Adjustment of the biaxial strain in the (100) plane to reach a chosen density for Ti2N (I4_1/amd)

Target: a density of 5.07 g/cm³ for Ti2N (I4_1/amd), within 0.01 g/cm³. The setting varied is biaxial strain in the (100) plane, and each run is carried out with PET-OMAD-S in UPET 0.3.1. No intermediate settings are available, as runs are limited to -3, -2, -1 and 0 %.

Starting at -3 % gives a value of 5.14 g/cm³. Because stretching a crystal usually lowers its density and the current value is too high, the workflow selects -1 % as the next setting. It returns 5.00 g/cm³. A linear estimate from the last two results puts the target at roughly -2.0 %, so the next run is at -2 %. It gives 5.07 g/cm³. The result is close enough to 5.07 g/cm³, and the search stops here after three runs.